To find the strain along [001] under uniaxial stress that gives ZrTiO4 (Cmmm) a volume per atom of 11.687 Å³ (within 0.010 Å³), we ran a series of rigid-ion Morse calculations in LAMMPS. Keep in mind that the calculations are available at -1.5, 0, +1.5 and +3 % and at no other settings.

At +3 %, the result is 11.760 Å³.

At this point the result is too high. It is known that stretching a crystal usually gives it more volume. Following that, the next run uses +1.5 %, and the value there is 11.687 Å³.

That meets the target within the tolerance, which ends the search after two runs.